## Locating the target surface energy in a screen of films that contain phosphorus

Goal: find which of 11 films that contain phosphorus has a surface energy of 0.347 J/m², within 0.030 J/m². Candidates are calculated one at a time with PBE in VASP.

Known mean nearest-neighbour distance of the candidates, from earlier calculations:

```
candidate         crystal structure    film  mean nearest-neighbour distance (Å)
AlB2SbP2(11-20)                P3m1   5.4 Å                                 2.03
InP(110)                zinc blende   6.2 Å                                 2.56
RuMoP(10-10)                  P-62m  21.0 Å                                 2.35
Al2Ga3AsP4(100)                Imm2   5.9 Å                                 2.37
Al4AsP3(010)                     Cm   5.9 Å                                 2.37
Mg2PBr(11-20)                   R3m  16.9 Å                                 2.49
In5As2P2N(11-20)                R3m   8.3 Å                                 2.45
Al3GaPN3(11-20)                P3m1   6.6 Å                                 1.90
GaAlP2(11-20)                  P3m1   5.8 Å                                 2.35
AlGa2P2N(100)                  Imm2   3.6 Å                                 2.09
AlBPN(11-20)                   P3m1   6.3 Å                                 1.70
```

Earlier results show that for films that contain phosphorus the mean nearest-neighbour distance and the surface energy mostly move in opposite directions: a larger mean nearest-neighbour distance, a lower surface energy. The choice follows this rule. Run 1, RuMoP(10-10): 2.492 J/m². Since the value is too high, we pick Mg2PBr(11-20), whose mean nearest-neighbour distance is larger at 2.49 Å. The result is 0.344 J/m². The target of 0.347 J/m² is met, and the search ends with this crystal.